This section finds the pressure that gives In (I4/mmm) an electron mean free path at 300 K of 9.90 nm. The tolerance is 0.09 nm. PBEsol calculations in the unnamed code are used. Runs are possible only at 0, 0.5, 1 and 2 GPa.

At 0 GPa, the first run gives 9.43 nm. The first run was at an end of the available range, and the result came out too low. This leaves settings on one side only. The next choice is 0.5 GPa, which gives 9.94 nm.

The target is met within the tolerance, and the search is complete. By interpolation, a value of exactly 9.90 nm corresponds to about 0.461 GPa.